Films that contain bromine: which one has the wanted electron affinity

The target is an electron affinity of 5.033 eV, with a tolerance of 0.100 eV. There are 10 films that contain bromine to choose from. Each electron affinity comes from a PBE calculation in GPAW 26.7.0.

The table below lists the band gap of each candidate. These values come from earlier calculations.

```
candidate        crystal structure    film  band gap (eV)
Ag2IBr(100)                 P4/nmm   6.4 Å           0.51
NaAgBrCl(11-20)                R3m   6.2 Å           2.54
Na2BrCl(11-20)                R-3m  10.4 Å           3.83
CsLiBr2(100)                P4/nmm  15.7 Å           4.22
MoSBr(001)                   F-43m  15.1 Å           0.53
CsRbSnBr6(110)               F-43m  11.8 Å           1.52
RbAuBr3(010)                  C2/m  11.2 Å           0.98
NaAg4Br5(100)                 C2/m  17.9 Å           0.71
Li3AgBrCl3(100)               I4mm   7.8 Å           2.75
SrCaBr4(11-20)                R-3m   5.2 Å           3.93
```

Among films that contain bromine, a larger band gap usually goes with a smaller electron affinity. The search uses this to pick the next candidate.

Candidate one is Na2BrCl(11-20). Its calculated electron affinity is 2.206 eV.

The value is too low. The next crystal, NaAg4Br5(100), has a smaller band gap of 0.71 eV. The result is 5.312 eV.

The linear estimate for the band gap is about 0.99 eV. Of the remaining crystals, RbAuBr3(010) is closest, at 0.98 eV. The value is 5.360 eV.

This goes against the rule of thumb. RbAuBr3(010) moved the result away from the target. Factors other than the band gap play a part. To bring the value down I chose CsRbSnBr6(110), with a larger band gap (1.52 eV). It gives 5.082 eV.

This crystal reaches 5.033 eV within the tolerance. The search stops here.